The question is which of 12 crystals of four elements has a mean nearest-neighbour distance equal to 2.28 Å to within 0.05 Å. Candidates are calculated one after another with LDA, using CP2K. Candidates and their known mean atomic mass:

```
candidate            mean atomic mass (u)
Al2InBAs4 (R3m)                     59.91
Ge3Sb2Te3Se3 (C2/m)                 98.28
Sc3AlInN5 (R3m)                     34.67
AlGaCu2O4 (P2/m)                    35.97
Y2VPO8 (I-4m2)                      32.31
InB3AsN3 (Pmm2)                     33.02
Y2GaInN4 (Pm)                       52.30
YScIn2N4 (P-1)                      52.44
AlGaAsN (P3m1)                      46.41
Ge2Sn4Te3Se3 (P2/m)                103.32
Al3Ga2As2N3 (Cm)                    41.23
CsAg2SbTe4 (I-42m)                 122.60
```

Selection rule, valid for crystals of four elements: a higher mean atomic mass mostly indicates a larger mean nearest-neighbour distance, according to earlier results. Candidate 1: CsAg2SbTe4. Calculated mean nearest-neighbour distance: 2.87 Å. To lower the result, Ge3Sb2Te3Se3 is chosen, whose mean atomic mass is lower (98.28 u). Its value is 2.77 Å. Since the value exceeds the target, the search moves to a lower mean atomic mass. YScIn2N4, at 52.44 u, gives 2.27 Å. This crystal is the one sought, and the search ends.